The mean nearest-neighbour distance of GaIn3N4 (P-43m) as a function of biaxial strain in the (001) plane

We look for the biaxial strain in the (001) plane that brings the mean nearest-neighbour distance of GaIn3N4 (P-43m) to 2.0535 Å, to within 0.0009 Å, calculating with PET-OMat-S+D3(BJ) in UPET. Calculations were possible only at -0.75, 0, +0.75 and +1.5 %.

The search begins at 0 %, with a result of 2.0517 Å.

The value so far is too low. Since stretching a crystal usually moves its atoms apart, the next setting should lie on the side that corrects this, so we try +0.75 %, which gives 2.0562 Å. The search ends without a match. The target of 2.0535 Å falls between the results for the neighbouring settings 0 % and +0.75 %, but both miss it by more than the tolerance. Of the two, 0 % comes closest with 2.0517 Å, and a straight line between them meets the target at about +0.30 %.